An effective electron mass of 0.81 mₑ is wanted, within 0.02 mₑ. The candidates are 14 crystals of three elements. Each is calculated in turn, with BLYP in SIESTA.

Earlier work provides band gap for each candidate, as listed in the following table.

```
candidate         structure  band gap (eV)
Li2AgH3                C2/m          1.273
ScInN2                   Cm          1.230
Al2BN3               P6_3mc          4.423
V2CdO6                 C2/m          2.391
KTaO3      cubic perovskite          1.982
Ga4GeO8                C2/m          1.460
K2SiF6                Fm-3m          7.282
ZrGeO4                P-4m2          0.533
Al4AsP3                 R3m          1.696
Cs2HI                P4/mbm          3.195
Cs2IF                P4/mbm          2.968
Mg2SeS                 P3m1          2.786
B3PN2                  Imm2          1.319
Y2C3N6                 C2/m          2.356
```

Among crystals of three elements, a larger band gap has mostly been found together with a larger effective electron mass. The choice of candidates is guided by this.

The first candidate is V2CdO6. Its effective electron mass comes out as 3.52 mₑ.

The value is too high. The next candidate, ScInN2, has a smaller band gap (1.230 eV). For it, 0.18 mₑ is obtained.

The last two results are joined by a straight line. It meets the target near a band gap of 1.449 eV. So Ga4GeO8 is taken, at 1.460 eV, and gives 0.22 mₑ.

Too low a value is found. Next comes Y2C3N6, whose band gap is larger, at 2.356 eV. The result is 0.80 mₑ.

The target of 0.81 mₑ is met by this crystal. The search stops here.